## Transverse speed of sound across crystals of space group P-3m1: looking for a match

Using PET-OMat-S in UPET, I compute the transverse speed of sound of one candidate after another among 8 crystals of space group P-3m1 until one is at 3.16 km/s to within 0.06 km/s.

The table below gives the mean atomic mass of each candidate, which I already had.

\begin{tabular}{lr}
\hline
candidate & mean atomic mass (u) \\
\hline
Hf2VO6 & 56.0 \\
Ni7IrSi4 & 59.6 \\
CrGeTe2 & 95.0 \\
Hf8Al4CN3 & 99.4 \\
Al6Co3AgIr2 & 69.3 \\
Ti3Al2Mo & 48.9 \\
Sc2AlN3 & 26.5 \\
CdPb2Te2Se & 143.5 \\
\hline
\end{tabular}

Previous results for crystals of space group P-3m1 link a higher mean atomic mass with a lower transverse speed of sound in most cases, and I choose the next candidate with that in mind.

First run: CrGeTe2, with a transverse speed of sound of 1.98 km/s. The result is below the target, so I picked Ni7IrSi4, with a lower mean atomic mass of 59.6 u. Result: 2.72 km/s. The last two results point, along a straight line, to a mean atomic mass near 38.6 u. I ran Ti3Al2Mo, whose mean atomic mass is 48.9 u, and got 3.16 km/s. Close enough to 3.16 km/s. This is the one.